For MoTe2 (P2_1/m), the aim is a volume per atom of 25.53 Å³ within 0.06 Å³. The biaxial strain in the (001) plane is varied, and each setting is calculated with PBE+D3(BJ) in VASP. Only the settings 0, +1.5, +3 and +4.5 % were available for the runs.

The initial setting is 0 %, and it gives 24.24 Å³.

Because stretching a crystal usually gives it more volume, a result that is too low tells us which side of the range to try next. We therefore choose +1.5 % and obtain 24.62 Å³.

Drawing a straight line through the two most recent points gives roughly +5.1 % for the target. The closest setting we can use is +4.5 %, and it yields 25.53 Å³.

The search is therefore complete after three runs.